Search over the biaxial strain in the (10-10) plane for a target volume per atom of BaO (NiAs type)

This search looked for the biaxial strain in the (10-10) plane that gave BaO (NiAs type) a volume per atom of 20.38 Å³, within 0.03 Å³. The volume per atom was calculated with PET-MAD-S 1.6, using UPET 0.3.1. Runs were possible only at the settings -3, -2, -1 and 0 %, so the calculations were limited to these values.

The search began at 0 %, with a result of 20.59 Å³.

At this point the value was too high. From physics, stretching a crystal usually gives it more volume. Following this, −2 % was run next and gave 20.16 Å³.

A linear estimate based on the last two runs gave about −1.0 %. The run at the nearest available setting, −1 %, gave 20.38 Å³.

This met the target of 20.38 Å³ within the tolerance, so the search was complete.